Using VASP at the r2SCAN level, we calculate the effective electron mass of 9 crystals that contain aluminium one at a time until a value of 0.04 mₑ, within 0.01 mₑ, is found. Previously computed values of the band gap are collected for all candidates in the following table.

```
candidate	band gap (eV)
MgAl4CdS8 (F-43m)	3.0
AlIn3As4 (Pm)	0.6
ScAl2B5P8 (Cm)	0.6
ScAlO3 (R3c)	5.2
AlInCu2Te4 (I-4)	1.0
AlGa3O6 (R-3)	4.2
Y2Sc2AlInN6 (P2/m)	1.2
AlGa2Cd3As3Se3 (Cm)	1.0
ScAl2Ga3N6 (P-4m2)	2.8
```

Among crystals that contain aluminium, previous calculations show that a larger band gap generally accompanies a larger effective electron mass. The selection is informed by this correlation. The search starts with AlGa2Cd3As3Se3, yielding 0.07 mₑ. The result is above the target, so AlIn3As4, with a smaller band gap of 0.6 eV, is calculated next and gives 0.05 mₑ. As this matches the target within the tolerance, the crystal sought has been found and the search terminates.